# Locating the wanted mean nearest-neighbour distance among crystals of space group P4_2/nmc

Task: find which of 8 crystals of space group P4_2/nmc has a mean nearest-neighbour distance of 2.72 Å, within 0.03 Å. The mean nearest-neighbour distance is calculated for one candidate at a time with SevenNet-l3i5 in SevenNet 0.13.0.

The mean atomic mass of each candidate is already known:

```
candidate  mean atomic mass (u)
ZrS2                      51.78
ZrO2                      41.07
ZrSe2                     83.06
GaInBi2                  150.63
SnO2                      50.24
TiO2                      26.62
Zn3P2                     51.62
HfO2                      70.16
```

In earlier results on crystals of space group P4_2/nmc, mean atomic masses and mean nearest-neighbour distances mostly rise together, a higher mean atomic mass going with a larger mean nearest-neighbour distance. The search relies on this.

1. First, SnO2 is calculated. Its mean nearest-neighbour distance is 2.05 Å.
2. This is too low, so the next candidate has a higher mean atomic mass: ZrSe2, with 83.06 u. It gives 2.72 Å.

This is the crystal being looked for. The search ends after two runs.